At which strain along [100] under uniaxial stress does the density of WMoN2 (Imm2) come to 12.48 g/cm³, within 0.01 g/cm³? We find out with r2SCAN in VASP. Our data set gives results at -2, -1, 0, +1 and +2 % only.

We begin with 0 %. This gives 12.54 g/cm³. Our current result is too high. Because stretching a crystal usually lowers its density, we choose +1 % next. That run gives 12.48 g/cm³. This lies within the tolerance of the target, so the search ends.